Finding a target Young's modulus within crystals that contain cadmium

One candidate at a time, PET-OMat-S calculations in UPET give the Young's modulus of 10 crystals that contain cadmium until one reaches 70.56 GPa, within 2.00 GPa. Known from earlier calculations, the volume per atom values of the candidates are as follows.

```
candidate   structure  volume per atom (Å³)
V2MnCdO7           C2                14.157
ZnCdHgTe3          Cc                34.101
Zn4CdO5         I-4m2                13.218
Cd3SnTe2S2     P4/mmm                26.188
Cd2GePbO6          R3                12.693
Cd3HgSe2S2       Pmm2                28.193
Cd3Te2Se         Imm2                34.091
MgZnCd2Te4       Amm2                34.117
MgCd4Se5          R3m                29.292
CdW6PbSe6         P-6                22.207
```

Among crystals that contain cadmium, those with a larger volume per atom mostly have a lower Young's modulus, according to earlier results. The choice follows that.

1. Starting with MgCd4Se5 gives 41.53 GPa.
2. The last result is below the target, so the search moves to a smaller volume per atom. Cd3SnTe2S2, with 26.188 Å³, gives 57.32 GPa.
3. Linear estimate from the last two results: a volume per atom near 23.585 Å³. Of the remaining candidates, CdW6PbSe6, at 22.207 Å³, comes nearest. Result: 51.47 GPa.
4. Against the tendency, CdW6PbSe6 landed further from the target. Clearly volume per atom alone does not decide. To bring the value up, the next candidate has a smaller volume per atom: V2MnCdO7 (14.157 Å³). It returns 69.17 GPa.

This is the crystal that was looked for.